Target: a density of 3.00 g/cm³ for BP (wurtzite), within 0.01 g/cm³. The setting varied is strain along [11-20] under uniaxial stress, and the density is calculated with MACE-MPA-0 using MACE. Runs are available only at -3, -1.5, 0, +1.5 and +3 %.

A first calculation at +1.5 % returns 2.92 g/cm³. So far the value is too low, and stretching a crystal usually lowers its density. On that basis −1.5 % is next. Outcome: 2.97 g/cm³. Drawing a straight line through the last two results puts the target near −3.3 %. At −3 %, the nearest setting available, the result is 3.00 g/cm³. This lies within tolerance of the target of 3.00 g/cm³, and the search ends after three runs.